**Films that contain silicon with a given work function**

Target: a work function of 4.039 eV (within 0.080 eV) among 13 films that contain silicon. Candidates are calculated one at a time with PBEsol using Quantum ESPRESSO.

For each candidate, the mean nearest-neighbour distance is known from earlier calculations:

\begin{tabular}{lrrr}
\hline
candidate & crystal structure & film & mean nearest-neighbour distance (Å) \\
\hline
Ti2NiPtSi2(010) & P2\_1/m & 5.6 Å & 2.377 \\
La2HgSi2Pb(010) & Imm2 & 9.1 Å & 2.745 \\
ZrTiSi2(010) & Pmn2\_1 & 6.7 Å & 2.480 \\
BaSrSi4(100) & I-4m2 & 6.7 Å & 2.617 \\
NaCa2MgSi2(010) & – & 9 Å, Na at the surface & 2.824 \\
VSi2(0001) & P6\_222 & 10.5 Å & 2.464 \\
Ca2SiGeB2P2(100) & – & 8 Å, Si at the surface & 2.176 \\
CaSi(001) & Cmcm & 3.9 Å & 2.650 \\
NbIrSi(001) & Pnma & 10.9 Å & 2.468 \\
Ta2WSi6(001) & C222 & 6.5 Å & 2.561 \\
ZrTiSi4(110) & F222 & 8.5 Å & 2.535 \\
CrRu2Si(110) & Heusler & 4.1 Å & 2.467 \\
Ru2SiGe3(111) & – & 14 Å, Si at the surface & 2.484 \\
\hline
\end{tabular}

Earlier results for films that contain silicon show that those with a larger mean nearest-neighbour distance mostly have a smaller work function. This trend guides the choice of candidates, and it applies only to films that contain silicon.

A first calculation for CrRu2Si(110) yields 4.750 eV. The result exceeds the target. Next is BaSrSi4(100), whose mean nearest-neighbour distance is larger at 2.617 Å, and it gives 3.275 eV. A linear estimate through the last two points gives a mean nearest-neighbour distance of about 2.539 Å, so ZrTiSi4(110), at 2.535 Å, is next. It yields 4.043 eV. This crystal is the one sought, and the search ends after three runs.